# In search of the right biaxial strain in the (100) plane: the volume per atom of Ba2HfTiO6 (P4/mmm)

Calculations with PBEsol, performed in GPAW, are used to locate the biaxial strain in the (100) plane at which Ba2HfTiO6 (P4/mmm) has a volume per atom of 13.69 Å³, within 0.02 Å³. Within this study, a crystal can be computed at 0, +0.5, +1 and +1.5 % only.

A first calculation at 0 % yields 13.60 Å³. It is well established that stretching a crystal usually gives it more volume. As the current result was too low, the setting +0.5 % was the sensible next choice, and it returned 13.70 Å³. That is close enough to the target of 13.69 Å³, so the search stops after two runs.